## Which thickness of a film with (100) faces gives MgZn2Te3 (Imm2) the minimum direct gap I wanted

The question is at which thickness of a film with (100) faces the minimum direct gap of MgZn2Te3 (Imm2) reaches 2.053 eV, within 0.006 eV. I answered it with WC calculations in GPAW 26.7.0. All geometries had been relaxed with r2SCAN before I ran these calculations. For this I'm restricted to runs at 4.4, 6.5, 8.7 and 10.9 Å.

My first run was at 4.4 Å, which gives 2.771 eV. With the first run placed at one end of the range of settings and its result too high, all remaining candidates lie on a single side. Among them, 8.7 Å comes next, and it gives 2.054 eV. That falls inside the tolerance, and the search took two runs in total.